Which pressure gives ZnS (zinc blende) a lattice parameter a of 5.4040 Å, within 0.0040 Å, is the question here, and calculations with Stillinger-Weber in LAMMPS settle it. We restrict the runs to 0, 1.5, 3 and 4.5 GPa, and no intermediate settings are computed.

Starting at 3 GPa, we find 5.3511 Å. The value so far is too low. Since pressure usually shortens the lattice parameters, the search moves to 0 GPa, which gives 5.4060 Å. The value now falls within the tolerance, which ends the search after two runs.